At which pressure does the minimum optical phonon frequency of TiCoSb (half-Heusler) reach 246 cm⁻¹, within 1 cm⁻¹? I answer this question with calculations using PBEsol in VASP. The available data are limited to the settings 0, 2, 4 and 8 GPa.

At 0 GPa, the starting point, the result is 238 cm⁻¹. I began at one end of the range of settings, and the result there was too low. All remaining candidates lie on the opposite side, so the second run uses 4 GPa. It gives 248 cm⁻¹. Since the target is bracketed by the runs at 0 GPa and 4 GPa, the next run was at 2 GPa, between the two. The result is 243 cm⁻¹. The closest I can get is 4 GPa, which gives 248 cm⁻¹. The target of 246 cm⁻¹ lies between the results for 2 GPa and 4 GPa, neighbouring settings with no other available setting between them, and neither is within the tolerance. Joining the two results by a straight line, I find the target at about 3.2 GPa.